For SiS2 (Ibam), which share of S replaced by Te brings the lattice parameter c to 5.55 Å, within 0.05 Å? Each trial is an r2SCAN+D3(BJ) calculation in the unnamed code. The available settings are 0, 25, 50, 75 and 100 %. There are no runs at any other setting.

The first run is at 100 % and gives 6.44 Å. We started at one end of the settings and landed too high. So the search continues on the only side left, with 50 %, giving 5.89 Å. A linear estimate from the last two runs gives about 19 %. The closest available setting is 25 %, and it gives 5.70 Å. On a straight line through the last two results, the target sits at about 5 %. At 0 %, the nearest setting, we get 5.52 Å. That is close enough to 5.55 Å, within the tolerance, so the search ends after four runs.